Which of 9 crystals of two elements has a longitudinal speed of sound of 5.8 km/s, within 0.1 km/s? The longitudinal speed of sound is calculated with PET-OMat-S in UPET, one candidate at a time. We start from known values. The mean nearest-neighbour distance of each candidate has been calculated before, and the table shows the results.

```
candidate             mean nearest-neighbour distance (Å)
FeNi5 (Pmmm)                                         2.48
Tl3Ru (P4_2/mnm)                                     2.75
Mn5Si2 (R-3m)                                        2.41
Ta3Nb (Fm-3m)                                        2.87
Mg2Ge (antifluorite)                                 2.78
NbMo3 (Fm-3m)                                        2.77
TaRu3 (Cu3Au type)                                   2.76
MgPd3 (Cu3Au type)                                   2.81
ZrN (NiAs type)                                      2.30
```

Since earlier results for crystals of two elements show the longitudinal speed of sound mostly falling as the mean nearest-neighbour distance rises, we choose candidates with this in mind. We start with Mn5Si2. The calculation gives 6.8 km/s. This is too high, so we turn to a crystal with a larger mean nearest-neighbour distance: FeNi5, with 2.48 Å. It gives 5.9 km/s. FeNi5 meets the target with 5.9 km/s, after two runs.